Identifying a crystal with a specified band gap among crystals that contain lutetium

Among 13 crystals that contain lutetium, one with a band gap of 1.0 eV within 0.2 eV is sought. Each candidate is calculated separately using LDA in the unnamed code.

From earlier calculations, the formation energy of each candidate is known. The values are given in the following table.

```
candidate           formation energy (eV/atom)
LuSc2BiO6 (P4/mmm)                     -2.8104
LuScO3 (R-3c)                          -3.6270
Lu3GaInN5 (R3m)                        -1.3001
LuTaO4 (P-4m2)                         -3.4320
LuScAl2O6 (I-42m)                      -3.5478
LaLuAl2O6 (I-42m)                      -3.6487
Lu2GaP3 (P-6m2)                        -0.8901
LuTi2BiO6 (P4/mmm)                     -2.8030
Lu3GaO6 (R3)                           -3.3884
LuAl2BiO6 (P4/mmm)                     -2.9297
LaLuNb2O8 (C2)                         -3.4636
LuYAl2O6 (I-42m)                       -3.6540
La3LuO6 (Cm)                           -3.7215
```

Earlier results for crystals that contain lutetium show that those with a higher formation energy mostly have a smaller band gap. This was used to guide the choice. For the first candidate, LuAl2BiO6, the result is 2.5 eV. Because the result is too high, Lu3GaInN5 is calculated next, as its formation energy of -1.3001 eV/atom is higher. It gives 1.0 eV. Lu3GaInN5 gives 1.0 eV and meets the target after two runs.